Calculations with HSE06@PBE in GPAW are used to find, among 12 crystals of space group I-42d, one with a minimum direct gap of 2.745 eV within 0.100 eV. Each calculation treats a single candidate. Before these calculations, the structures were relaxed with PBEsol.

The table below gives the known mean atomic mass of every candidate.

```
candidate  mean atomic mass (u)
SiPb2N4                      71
Zn2GeO4                      38
LiInTe2                      94
SiGe2Sn                      73
LiGaTe2                      83
BeSnP2                       47
ZnCN2                        26
Zn2SiO4                      32
AlAgSe2                      73
SnS2                         61
InAgS2                       72
MgHfN2                       58
```

Among crystals of space group I-42d, a higher mean atomic mass has mostly gone with a smaller minimum direct gap in earlier results, and the choice is made accordingly. Starting with MgHfN2, one obtains 3.832 eV. The value lies above the target. Choosing a higher mean atomic mass, the next candidate is SiGe2Sn at 73 u, giving 1.029 eV. A straight line through the last two results places the target at a mean atomic mass of about 64 u. Of the remaining candidates, SnS2 comes nearest (61 u), and it gives 2.784 eV. This is the crystal that was looked for, and the search stops here.